We have 13 crystals of space group R3c and want one whose maximum zone-centre phonon frequency without LO shift is 756.2 cm⁻¹, give or take 20.0 cm⁻¹. We calculate the maximum zone-centre phonon frequency without LO shift for one candidate after another with r2SCAN in the unnamed code.

Here is the mean nearest-neighbour distance for each candidate, taken from earlier calculations.

| candidate | mean nearest-neighbour distance (Å) |
|---|---|
| NaTaS3 | 2.3953 |
| Ag3PO4 | 1.8100 |
| LiTaSe3 | 2.4813 |
| ZnGeO3 | 1.8922 |
| AlBiO3 | 1.9554 |
| MgTiO3 | 1.8885 |
| ScInO3 | 2.0770 |
| TiCrO3 | 1.9676 |
| AlGaO3 | 1.8787 |
| LiTaS3 | 2.3647 |
| SrTiO3 | 2.0570 |
| LiTaO3 | 1.9358 |
| NaBiO3 | 2.1288 |

If we look at earlier results for crystals of space group R3c, a larger mean nearest-neighbour distance mostly comes with a lower maximum zone-centre phonon frequency without LO shift. We choose the next candidate with that in mind. We start with NaTaS3, and its maximum zone-centre phonon frequency without LO shift comes out at 476.0 cm⁻¹. The result is below the target, so we go for a smaller mean nearest-neighbour distance. With ScInO3, at 2.0770 Å, we get 637.4 cm⁻¹. A straight line through the last two results aims at a mean nearest-neighbour distance near 1.8427 Å. So we run Ag3PO4, whose mean nearest-neighbour distance of 1.8100 Å is the closest left, and get 1001.5 cm⁻¹. If we draw a straight line through the last two points, the target sits near a mean nearest-neighbour distance of 1.9899 Å. The closest remaining candidate is TiCrO3, at 1.9676 Å, and it gives 556.9 cm⁻¹. The linear estimate from our last two results points to a mean nearest-neighbour distance of about 1.8970 Å. We take ZnGeO3, nearest at 1.8922 Å, and get 750.9 cm⁻¹. This crystal meets 756.2 cm⁻¹, and we need to look no further.